Which of the 9 crystals that contain lead has a formation energy of -2.24 eV/atom, within 0.08 eV/atom? We calculate the formation energy of one candidate after another with SevenNet-0 in SevenNet.

Earlier calculations provide the mean nearest-neighbour distance for each of the candidates, which we collect in the table below.

| candidate | mean nearest-neighbour distance (Å) |
|---|---|
| CaTiSnPbO6 (F-43m) | 2.15 |
| HfTi2Pb3O9 (Cmmm) | 2.11 |
| HfPbO3 (Amm2) | 2.12 |
| SrZrSnPbO6 (F-43m) | 2.24 |
| Sn2Pb3Se3S2 (R-3m) | 3.02 |
| CdPbTe2 (I4/mcm) | 3.05 |
| V6GePb (P-6m2) | 2.61 |
| ZrTiPb2O6 (I4mm) | 2.05 |
| SrTiSnPbO6 (P4/mmm) | 2.17 |

Since earlier results for crystals that contain lead show that a larger mean nearest-neighbour distance mostly comes with a higher formation energy, we choose the next candidate with this in mind.

1. The first candidate is V6GePb, whose formation energy comes out at 0.06 eV/atom.
2. The value is too high. A smaller mean nearest-neighbour distance should help, so we take ZrTiPb2O6, whose mean nearest-neighbour distance is 2.05 Å, and obtain -2.40 eV/atom.
3. A straight line through the last two results puts the target at a mean nearest-neighbour distance of about 2.09 Å. Of the candidates left, HfTi2Pb3O9 comes nearest with 2.11 Å, and it gives -2.41 eV/atom.
4. This goes against the rule of thumb, since HfTi2Pb3O9 lands further from the target. Other things than the mean nearest-neighbour distance matter too, and the search carries on. Since the result is below the target, we turn to a crystal with a larger mean nearest-neighbour distance, namely CaTiSnPbO6 (2.15 Å). It gives -2.24 eV/atom.

This is the crystal we were looking for, so the search ends here after four runs.